Using PET-MAD-S 1.6 in UPET 0.3.1, we look for the biaxial strain in the (0001) plane at which Hg2AsI (R3m) reaches a density of 7.473 g/cm³, allowing a deviation of 0.020 g/cm³. We cannot choose the setting freely, because runs are possible only at -1.6, -0.8, 0, +0.8 and +1.6 %.

We start at 0 % and obtain 7.303 g/cm³. Our current result is too low. We know from physics that stretching a crystal usually lowers its density. This points to -0.8 % as the next setting, and the calculation gives 7.393 g/cm³. A straight line through the last two runs reaches the target at about -1.51 %. The nearest setting available is -1.6 %, which gives 7.482 g/cm³. With this value inside the tolerance, the search is complete after three runs.